# A search among crystals of space group Imm2 for a chosen formation energy

Among 14 crystals of space group Imm2, I looked for one with a formation energy of -2.67 eV/atom, within 0.10 eV/atom, calculating the formation energy with SevenNet-l3i5 in SevenNet for one candidate at a time. For all candidates the mean atomic mass was already available, as follows:

```
candidate,mean atomic mass (u)
Al5Sb2As2P,55.92
Ga5Sb2As2P,77.30
BaSrRu2O6,52.31
Hf2Pb4Sb2O13,77.97
Sc2GeTe2Se2,82.24
GeBi2Te2S2,115.70
BaTi2PbO6,53.63
SrCaNb2O6,40.95
CrPd3Rh5,98.42
Ta4Si7Ge,82.75
Ag7AuSn,118.97
Hg3TeSe2,147.89
ZnCdHgSe3,102.55
In5Sb2As2P,99.84
```

To choose the next candidate, I relied on earlier results for crystals of space group Imm2: those with a higher mean atomic mass mostly show a higher formation energy.

The first candidate was Sc2GeTe2Se2, for which the formation energy came out as -0.99 eV/atom. The result being too high, the next candidate was SrCaNb2O6, which has a lower mean atomic mass (40.95 u). It gave -2.74 eV/atom. This is the crystal sought. The search took two runs in total.